This section looks for a crystal among 11 crystals that contain sulfur whose linear thermal expansion coefficient at 300 K is 4.2 ×10⁻⁶/K, give or take 0.4 ×10⁻⁶/K. Candidates are calculated one by one with PBEsol in VASP. The formation energy of every candidate is already known from earlier calculations. The table below collects these values.

| candidate | formation energy (eV/atom) |
|---|---|
| La4TeS3 (Pm-3m) | -1.9681 |
| AlAgS2 (I-42d) | -0.7617 |
| SnS2 (Fd-3m) | -0.4321 |
| Zn2BeS3 (P3m1) | -0.8675 |
| CaMoS4 (I4_1/a) | -0.8671 |
| Ba5Se4S (Immm) | -2.0838 |
| Cd3Te2S (I-4m2) | -0.4293 |
| Cd3HgS4 (P-43m) | -0.5060 |
| CsYS2 (R-3m) | -1.9020 |
| Hf4Si3GeS4 (I-42m) | -1.2447 |
| K2Li2TeS (Imma) | -1.1358 |

Looking at earlier results for crystals that contain sulfur, a higher formation energy usually comes with a smaller linear thermal expansion coefficient at 300 K. The search makes use of this.

The search opens with CsYS2, and its linear thermal expansion coefficient at 300 K is 14.1 ×10⁻⁶/K.

With the result above the target, we try K2Li2TeS, whose formation energy of -1.1358 eV/atom is higher. Its result is 32.4 ×10⁻⁶/K.

Against the rule of thumb, the result for K2Li2TeS moved away from the target, so the formation energy is clearly not all that counts. The search continues. Since the result is above the target, the next candidate should have a higher formation energy. We pick SnS2 (-0.4321 eV/atom), which gives 8.9 ×10⁻⁶/K.

Too high, so a higher formation energy is called for. The next choice is Cd3Te2S, at -0.4293 eV/atom, and it yields 4.5 ×10⁻⁶/K.

That makes it the crystal the search was after, and it ends after four runs.